### A target Debye temperature among crystals that contain aluminium

A Debye temperature of 85.1 K, within 9.0 K, is sought among 12 crystals that contain aluminium. Candidates are calculated one after another with MACE-MPA-0 in MACE. For each candidate, the volume per atom was calculated earlier. These values appear below.

```
candidate,structure,volume per atom (Å³)
YAl2Cu3O6,C2/m,11.88
TiAlIr,I4mm,15.14
TiAlCu,Imma,14.73
Y2Al3GaN6,Cm,13.11
YAl4Ga3N8,Cm,11.91
Ca4AlGa3Si4H4,P3m1,16.97
Al2Co9Ge,P4/mmm,11.35
MgHfAl2O6,P-3m1,10.66
La3Al2FeO9,P4/mmm,11.47
Al3Co,P-3m1,14.05
TiTaAl2,Pmmm,16.30
AlInAu6,P4/mmm,18.08
```

Earlier results for crystals that contain aluminium suggest a rule. A larger volume per atom mostly comes with a lower Debye temperature. Candidates were chosen with this in mind.

YAl4Ga3N8 is calculated first. Its Debye temperature comes out as 593.6 K. The result is above the target. So the next candidate has a larger volume per atom: AlInAu6, at 18.08 Å³. It gives 84.6 K. This crystal is therefore the one sought.